## Determination of the biaxial strain in the (001) plane at which NbSiAs (P4/nmm) attains a prescribed c-axis Drude plasma energy

Calculations with PBEsol, performed with VASP 6.6.1, are used to establish at which biaxial strain in the (001) plane the c-axis Drude plasma energy of NbSiAs (P4/nmm) comes to 1.875 eV within 0.010 eV. The settings open to calculation are restricted to -2, -1, 0, +1 and +2 %.

The search is begun at +1 %, where 2.111 eV is obtained. This value is too high. Since a single run does not show in which direction to proceed, a second run is made at -1 %. It gives 1.873 eV.

This is within the tolerance, and the search ends. Interpolation between the runs places the exact value of 1.875 eV at about -0.98 %.